Calculations with r2SCAN in VASP are used to find at which biaxial strain in the (010) plane the mean nearest-neighbour distance of Zn4Cd2SnPbTe8 (Pm) comes to 2.7308 Å, within 0.0020 Å. Runs could be performed at -2.4, -1.2, 0, +1.2 and +2.4 % and at no other settings.

The search begins at 0 %, which gives 2.7214 Å. The value so far was too low. Since stretching a crystal usually moves its atoms apart, the next run moved to +2.4 %, which gave 2.7391 Å. Drawing a straight line through the last two results puts the target near +1.3 %, so the next run is at +1.2 %, the closest setting available. It gives 2.7298 Å. That result is within the tolerance, and no further runs were needed.